### Finding the share of Se replaced by Te that gives In2SeS (R3m) a chosen lattice parameter b

For In2SeS (R3m), the lattice parameter b should reach 3.9496 Å, within 0.0080 Å. The task is to find the share of Se replaced by Te at which this happens. Each run is an r2SCAN+D4 calculation in the unnamed code. Runs are possible only at the following settings: 0, 33.3, 66.7 and 100 %.

A first run is made at 66.7 %. It gives 4.0544 Å. So far the value is too high. A single run cannot show the direction. The next run is at 100 %. It gives 4.1107 Å.

Following a straight line through the last two points, the target lies near 5 %. The next run is therefore at 0 %. It gives 3.9535 Å. This value is close enough to 3.9496 Å. No further runs are needed.